A target transverse speed of sound among crystals that contain silicon

Sought: a crystal among 12 crystals that contain silicon with a transverse speed of sound of 4.30 km/s, to within 0.07 km/s. Calculations use LDA in SIESTA 5.4.2, one candidate after another. Each candidate's volume per atom is known from earlier calculations and appears in the following table.

| candidate | volume per atom (Å³) |
|---|---|
| SiSn (P6_3mc) | 26.57 |
| TiWSi2 (P-6m2) | 14.34 |
| Si6SnPb (R3m) | 23.36 |
| Mg2SiGeO6 (C2/m) | 8.50 |
| MnSi (CsCl type) | 10.41 |
| Si5Sn (P3m1) | 21.93 |
| SiSn (rock salt) | 21.73 |
| Si5Sn3 (P-43m) | 24.71 |
| LiCoIrSi (F-43m) | 10.78 |
| BaSiO3 (cubic perovskite) | 10.61 |
| TiSiO4 (F-43m) | 20.23 |
| MgSiN2 (I-42d) | 10.43 |

Earlier results for crystals that contain silicon link volume per atom and transverse speed of sound: where the volume per atom is larger, the transverse speed of sound is mostly lower. This rule guides the search.

Calculated first, TiSiO4 gives a transverse speed of sound of 3.69 km/s. The value falls short, so the next candidate has a smaller volume per atom: LiCoIrSi (10.78 Å³), giving 3.32 km/s. Contrary to the rule of thumb, LiCoIrSi lands further from the target. Volume per atom alone does not decide the outcome, and the search continues. Since the value is too low, Mg2SiGeO6 follows, with its smaller volume per atom of 8.50 Å³. The result is 4.78 km/s. By a straight line through the last two results, the target lies at a volume per atom of roughly 9.25 Å³. Next is MnSi (10.41 Å³), with a result of 4.26 km/s. This crystal is the one that was looked for, so the search ends here.